**Finding the pressure that gives GaCo4AuS8 (F-43m) a chosen minimum direct gap**

Suppose we want the minimum direct gap of GaCo4AuS8 (F-43m) to be 0.61 eV, within 0.01 eV. At which pressure does this happen? We find out through calculations with PBE, run in Quantum ESPRESSO 7.5. Only 0, 2, 4 and 8 GPa are available as settings for the runs, and any answer must be chosen from among them.

A first run at 0 GPa gives us 0.49 eV.

Since the first run sat at the edge of the available settings and its value was too low, all remaining candidates lie on one side. Of these, 4 GPa comes next, and it gives 0.55 eV.

The last two runs define a straight line that crosses the target at around 8.0 GPa. At 8 GPa, the closest setting to that, the result is 0.60 eV.

That result is close enough to the target, 0.61 eV, and the search ends after three runs.